At which biaxial strain in the (0001) plane does the volume per atom of MoSe2 (P6_3/mmc) reach 20.578 Å³, within 0.090 Å³? Calculations with PBE+D3(BJ) in GPAW 26.7.0 answer this. The possible settings are -3, -1.5, 0, +1.5 and +3 %. Values between them were not calculated.

The first run is made at 0 %. The result is 19.678 Å³. So far the value was too low. The search moved to +3 % because stretching a crystal usually gives it more volume. This run gave 20.629 Å³. The result lies within the tolerance. No further runs were needed.